# Biaxial strain in the (001) plane required for a target minimum direct gap in CuBSe2 (I-42d)

At which biaxial strain in the (001) plane does the minimum direct gap of CuBSe2 (I-42d) come to 1.698 eV, within 0.020 eV? Calculations with PBEsol in GPAW 26.7.0 with local orbitals answer this. Structural relaxation was done in advance with HSE06, and these calculations start from the relaxed structures. Runs are possible at -4.5, -3, -1.5 and 0 % and at no other setting.

The search begins at 0 %. The result is 1.577 eV.
The starting setting sat at the edge of what is available, and the value it produced is too low. That leaves only settings on one side. Running -1.5 % next gives 1.689 eV.
The value falls within the tolerance of the target, which completes the search in two runs.